## Picking a crystal by its electron affinity from among films with (11-20) faces

Among 15 films with (11-20) faces, I looked for an electron affinity of 3.77 eV to within 0.10 eV, calculating one candidate at a time with LDA in VASP 6.6.1. The structures themselves come from an earlier relaxation with PBE.

Before choosing, it helps to look at the band gap of the candidates, which earlier calculations have already supplied. The table below gathers them.

| candidate | crystal structure | film | band gap (eV) |
|---|---|---|---|
| BeSe(11-20) | wurtzite | 11.0 Å | 3.00 |
| CsRbI2(11-20) | – | 11 Å, Rb at the surface | 3.23 |
| BeCdTeSe(11-20) | P3m1 | 12.5 Å | 1.39 |
| AlN(11-20) | P6_3/mmc | 9.9 Å | 2.00 |
| ZnCd2SeS2(11-20) | P3m1 | 8.3 Å | 1.53 |
| GaAlAs2(11-20) | R3m | 8.1 Å | 1.05 |
| LiGaSe2(11-20) | R3m | 6.1 Å | 1.30 |
| GaIn2SbAs2(11-20) | P3m1 | 4.4 Å | 1.21 |
| Si3Sn(11-20) | R3m | 6.1 Å, H-capped | 1.37 |
| MgSiO3(11-20) | R3c | 9.8 Å | 3.28 |
| GaAs(11-20) | wurtzite | 12.2 Å | 0.84 |
| B2PN(11-20) | R3m | 7.3 Å | 0.15 |
| ZnHgSe2(11-20) | P3m1 | 8.5 Å | 1.08 |
| Sc3InN4(11-20) | R-3m | 8.1 Å | 0.46 |
| NaYO2(11-20) | R-3m | 6.8 Å | 2.63 |

To pick the next candidate, I leaned on a pattern seen in earlier results for films with (11-20) faces: where the band gap is larger, the electron affinity is mostly smaller. The first candidate is NaYO2(11-20), and its electron affinity comes out as 1.95 eV. That is too low, so next comes a crystal with a smaller band gap: Sc3InN4(11-20), with 0.46 eV. It gives 3.60 eV. Drawing a straight line through the last two results, I expect the target near a band gap of 0.24 eV. The closest candidate left is B2PN(11-20), at 0.15 eV, which gives 5.11 eV. After three runs, the search ends without a match. Going by the results so far and the rule I used to steer the search, the crystal I was after should have a band gap between 0.15 eV and 0.46 eV. Yet none of the candidates I had not tried falls in that range. The closest I came was Sc3InN4(11-20), at 3.60 eV.